This search asks which biaxial strain in the (001) plane gives PrClO (P4/nmm) an in-plane stress of −2.3 GPa, to within 0.4 GPa. Each step is an LDA calculation in VASP. Only the settings -3, -1.5, +1.5 and +3 % are available for calculation.

Starting at +3 %, we get 3.6 GPa. The value so far is too high. Since more stretching needs more tensile stress, the next run moves to −1.5 %, which gives −2.3 GPa. This one is within the tolerance, and the search finishes.